# Adjusting pressure to reach a given Fermi velocity in YS (rock salt)

This search finds the pressure for which YS (rock salt) reaches a Fermi velocity of 9.078 ×10⁵ m/s, with a tolerance of 0.007 ×10⁵ m/s. Runs use r2SCAN in VASP. The available settings are limited to 0, 0.5, 1 and 1.5 GPa. No other values can be run.

Run 1 is at 0 GPa: 9.027 ×10⁵ m/s.
The opening run at the end of the available range fell short of the target. With one side excluded, 1 GPa is tried next. It gives 9.117 ×10⁵ m/s.
A straight-line estimate gives about 0.57 GPa. The nearest setting, 0.5 GPa, yields 9.073 ×10⁵ m/s.
The target is met within the tolerance, which ends the search.

Below, the runs appear in the order in which they were made, with their results.

| pressure (GPa) | mean Fermi velocity (×10⁵ m/s) |
|---|---|
| 0 | 9.027 |
| 1 | 9.117 |
| 0.5 | 9.073 |